To find a crystal among 9 crystals that contain yttrium whose effective electron mass is 0.738 mₑ, within 0.080 mₑ, we run mBJ calculations in VASP 6.6.1 for one candidate at a time. The crystal structures had been relaxed beforehand with r2SCAN.

The table below lists the band gap of each candidate, taken from earlier calculations.

\begin{tabular}{lrr}
\hline
candidate & structure & band gap (eV) \\
\hline
YIn2N3 & C2/c & 1.86 \\
LuYSi2O7 & C2/m & 6.88 \\
NaLiY2Se4 & Cm & 2.06 \\
Y3Sc3Ta2O14 & C2 & 4.70 \\
YGa2N3 & C2/c & 2.78 \\
LaYAu2O4 & P-3m1 & 3.42 \\
LuYTaNbO8 & P2 & 4.33 \\
Y2ScIn5N8 & Pm & 1.83 \\
LuYGe2O7 & C2 & 6.13 \\
\hline
\end{tabular}

In earlier results for crystals that contain yttrium, the band gap and the effective electron mass mostly rise together, those with a larger band gap having a larger effective electron mass. We follow this trend in choosing.

A first calculation for YGa2N3 yields an effective electron mass of 0.237 mₑ. The value lies below the target, so the next candidate should have a larger band gap. We choose LaYAu2O4 (3.42 eV) and obtain 0.738 mₑ. This is the crystal that was sought, so the search ends here.